Calculations with HSE06 in Quantum ESPRESSO 7.5 are used to identify which of 9 crystals that contain molybdenum reaches a band gap of 1.4 eV, within 0.1 eV, by taking the candidates one at a time. The structures used here were not relaxed with the same method but had been relaxed beforehand with r2SCAN.

For each candidate, the mean atomic mass is known in advance, as shown in the following table.

| candidate | structure | mean atomic mass (u) |
|---|---|---|
| MoN2 | P-6m2 | 41.3 |
| Al6MoO12 | R-3 | 23.7 |
| MgMoN2 | P6_3/mmc | 37.1 |
| Mn3MoO6 | R-3 | 35.7 |
| V2MoO8 | Cmm2 | 29.6 |
| CaMoN2 | P6_3/mmc | 41.0 |
| CrMoO6 | Amm2 | 30.5 |
| ZnMoN2 | P6_3/mmc | 47.3 |
| CaMoO4 | I4_1/a | 33.3 |

In earlier results for crystals that contain molybdenum, a higher mean atomic mass has mostly been accompanied by a smaller band gap. We use this trend to decide which of the candidates to examine.

The search begins with V2MoO8, which yields 2.2 eV. Being above the target, the result points toward a higher mean atomic mass, so we calculate CaMoO4 (33.3 u) and find 4.8 eV. The calculation for CaMoO4 goes against the rule of thumb, since the result moved away from the target. Other factors besides the mean atomic mass matter, but we continue the search. Since the value lies above the target, we turn to a crystal with a higher mean atomic mass, namely ZnMoN2 with 47.3 u, and obtain 0.9 eV. Being below the target, the result points toward a lower mean atomic mass, so we calculate MoN2 (41.3 u) and find 1.4 eV. This crystal is therefore the one the search was looking for.